# Search among crystals that contain mercury for a set minimum direct gap

The search covers 10 crystals that contain mercury, and ends when a candidate with a minimum direct gap of 0.4 eV, within 0.1 eV, is found. Each PBEsol+D3(BJ) calculation is done in SIESTA. The candidates and their formation energy, taken from earlier calculations, are shown below.

| candidate | structure | formation energy (eV/atom) |
|---|---|---|
| Zn2HgTe2Se | I-4m2 | -0.1770 |
| Mg3BeHg3S7 | R3m | -0.8840 |
| Cd2HgSeS2 | Cm | -0.5308 |
| Zn2HgSeS2 | Cm | -0.6340 |
| ZnHgSe2 | P-4m2 | -0.3167 |
| Cd2HgS3 | P3m1 | -0.5700 |
| Zn3HgSe2S2 | Pmm2 | -0.5495 |
| HgCdTe2 | P3m1 | -0.1187 |
| Mg2HgTe2Se | I-4m2 | -0.6325 |
| ZnHgF4 | Cmmm | -1.9424 |

The choice is guided by earlier results for crystals that contain mercury: in these, the minimum direct gap is mostly smaller where the formation energy is higher.

The search starts with Mg2HgTe2Se, which gives 1.0 eV.

As the result is too high, the search moves to a higher formation energy, choosing HgCdTe2 (-0.1187 eV/atom). This gives 0.2 eV.

A linear estimate from the last two results points to a formation energy of roughly -0.2471 eV/atom. The closest remaining candidate is ZnHgSe2, at -0.3167 eV/atom, which gives 0.2 eV.

Too low, so Zn3HgSe2S2 is chosen next for its lower formation energy of -0.5495 eV/atom. Its result is 0.9 eV.

On a linear estimate, the target corresponds to a formation energy near -0.3832 eV/atom. Among the remaining crystals Cd2HgSeS2 is closest, at -0.5308 eV/atom, and its result is 0.5 eV.

This is the crystal that matches 0.4 eV, so the search finishes here.